### Biaxial strain in the (0001) plane required for a target band gap in AlAgS2 (P6_3/mmc)

At which biaxial strain in the (0001) plane does the band gap of AlAgS2 (P6_3/mmc) reach 1.756 eV, within 0.010 eV? This is answered with PBEsol calculations in VASP. The available settings are limited to 0, +1, +2 and +3 %.

First run, at +2 %: 1.700 eV. The value is too low, and one run does not show the direction. A second run at +3 % gives 1.758 eV. This meets the target of 1.756 eV within tolerance, so no further runs are needed.